Among 11 crystals that contain boron, which one has a minimum direct gap of 3.887 eV to within 0.200 eV? I find out by calculating candidates one by one with G0W0@PBE, in VASP 6.6.1. Before these calculations I relaxed the crystal structures with a different method, r2SCAN. I list the candidates with their mean atomic mass, which is known in advance.

```
candidate        mean atomic mass (u)
Al2InBP4 (P3m1)                  37.9
B2PN (P3m1)                      16.7
K2GaBO4 (F-43m)                  27.8
ScAlBN3 (P3m1)                   20.8
AlGaBN3 (P3m1)                   24.9
YAlBN3 (P3m1)                    28.1
AlB2As2P (P3m1)                  38.2
B2SbAs (P-4m2)                   54.6
GaBN2 (P3m1)                     27.1
BN (wurtzite)                    12.4
GaBP2 (P3m1)                     35.6
```

Earlier results for crystals that contain boron show that those with a higher mean atomic mass mostly have a smaller minimum direct gap, and I use this to guide the choice.

1. A first calculation, for YAlBN3, gives a minimum direct gap of 2.849 eV.
2. The result stays under the target, so the next candidate should have a lower mean atomic mass. For ScAlBN3, with 20.8 u, I get 4.012 eV.

With 4.012 eV, ScAlBN3 meets the target of 3.887 eV. The search took two runs.